## Which biaxial strain in the (100) plane gives Li3Al2Bi2 (C2/m) the wanted volume per atom

At which biaxial strain in the (100) plane does the volume per atom of Li3Al2Bi2 (C2/m) reach 22.68 Å³, within 0.03 Å³? This is answered with PBEsol calculations in GPAW. Calculations can be carried out only at the following settings: -2.4, -1.6, -0.8 and 0 %.

Starting at -2.4 %, the result is 22.26 Å³. Physically, stretching a crystal usually gives it more volume. The value so far being too low, the next run uses -1.6 % and produces 22.47 Å³. The last two runs, joined by a straight line, put the target near -0.80 %. -0.8 % is the closest available setting and gives 22.67 Å³. This is within the tolerance of the target, and the search ends.